Finding the pressure that gives B2PN (Cmm2) a chosen change in volume per atom

We want the pressure at which B2PN (Cmm2) has a change in volume per atom of −9.574 %. A deviation of up to 0.300 % is acceptable. The calculations use r2SCAN+D3(BJ) in VASP. Only the settings 1, 2, 3 and 4 GPa are open to us.

The search starts at 3 GPa, which gives −7.927 %.
The value lies above the target. One point does not fix the direction. So we try 4 GPa next, which gives −9.678 %.
The result is close enough to −9.574 %. The search is complete after two runs.